## Screening films that contain carbon for electron affinity

Which of 15 films that contain carbon has an electron affinity of 1.577 eV, to within 0.100 eV? The electron affinity is obtained candidate by candidate from HSE06@PBE calculations in GPAW. All structures had been relaxed with PBEsol prior to the calculations reported here.

Each candidate's band gap has been determined in earlier calculations. The values are as follows.

| candidate | crystal structure | film | band gap (eV) |
|---|---|---|---|
| BaP2C(10-10) | R-3m | 4.5 Å | 2.0 |
| Si2PbC3(11-20) | P3m1 | 9.9 Å | 0.9 |
| CsCNO(100) | Pnma | 3.9 Å | 5.7 |
| CO2(0001) | P3_221 | 6.1 Å | 7.3 |
| K4C4S3N4O(010) | – | 13 Å, O at the surface | 5.3 |
| LiHC2O2(010) | P-1 | 4.7 Å | 4.3 |
| K2PtC2(11-20) | – | 10 Å, K at the surface | 1.5 |
| K4SeC4S3N4(010) | – | 13 Å, Se at the surface | 5.1 |
| SnC(110) | zinc blende | 3.6 Å, H-capped | 3.9 |
| Al2CS(11-20) | R3m | 6.9 Å | 2.0 |
| SrCO3(001) | Pnma | 16.8 Å | 5.2 |
| CaC2(010) | C2/c | 6.1 Å | 3.2 |
| GeSiC2(11-20) | R3m | 9.5 Å, H-capped | 3.1 |
| Sr2CN2Cl2(100) | C2/m | 9.5 Å | 4.5 |
| RbC2N3(010) | Pbcm | 9.8 Å | 5.6 |

The choice of candidates rests on a trend seen in earlier results for films that contain carbon, where a larger band gap mostly comes with a smaller electron affinity.

For the first candidate, CsCNO(100), the calculation gives 1.152 eV.

This is too low, so a crystal with a smaller band gap is taken next: K4SeC4S3N4(010), whose band gap is 5.1 eV. It gives 1.403 eV.

A straight line through the last two results places the target at a band gap of about 4.7 eV. Of the remaining candidates, Sr2CN2Cl2(100) comes closest (4.5 eV) and gives 1.015 eV.

The calculation for Sr2CN2Cl2(100) contradicts the rule of thumb, moving the result away from the target. Other factors besides the band gap play a role, and the search continues. A result below the target calls for a crystal with a smaller band gap. The next candidate, CaC2(010) (3.2 eV), gives 2.559 eV.

Joining the two latest results by a straight line gives a band gap of roughly 4.0 eV for the target. Among those left, SnC(110) (3.9 eV) is nearest, and its result is 1.634 eV.

This crystal thus meets the target of 1.577 eV within the tolerance and ends the search after five runs.